I looked for a crystal among 11 films with (110) faces that contain oxygen with a band gap of 2.8 eV, give or take 0.1 eV. Each candidate was calculated in turn with r2SCAN in the unnamed plane-wave code.

The mean nearest-neighbour distance of each candidate is already known from earlier calculations, and I list it in the table below.

| candidate | crystal structure | film | mean nearest-neighbour distance (Å) |
|---|---|---|---|
| HfSiO4(110) | I4_1/amd | 7.0 Å | 1.7151 |
| BSbO4(110) | I4_1/amd | 4.4 Å | 1.5999 |
| SiGeO4(110) | C222_1 | 15.0 Å | 1.6361 |
| MgSiO3(110) | Cmcm | 5.2 Å | 1.7519 |
| Si2N2O(110) | Cmc2_1 | 9.4 Å | 1.6460 |
| TaCrO4(110) | I4_1md | 7.0 Å | 1.9041 |
| Ba3ZnN2O(110) | P4/mmm | 14.4 Å | 2.2689 |
| TiO2(110) | P4_2/mnm | 6.5 Å | 1.8473 |
| Ba2FeBiO6(110) | Fm-3m | 5.8 Å | 1.9972 |
| Sr2HfSiO6(110) | Fm-3m | 8.2 Å | 1.9533 |
| ZrO2(110) | P2_1/c | 7.3 Å | 2.0241 |

I chose the next candidate using a trend from earlier results for films with (110) faces that contain oxygen: where the mean nearest-neighbour distance is larger, the band gap is mostly smaller.

The search starts at MgSiO3(110), whose band gap is 4.3 eV. To bring the value down I chose TaCrO4(110), with a larger mean nearest-neighbour distance (1.9041 Å). It gives 1.8 eV. Linear estimate: mean nearest-neighbour distance of about 1.8432 Å. Nearest candidate left: TiO2(110) (1.8473 Å), result 2.8 eV. This is the crystal I was looking for, so the search ends here.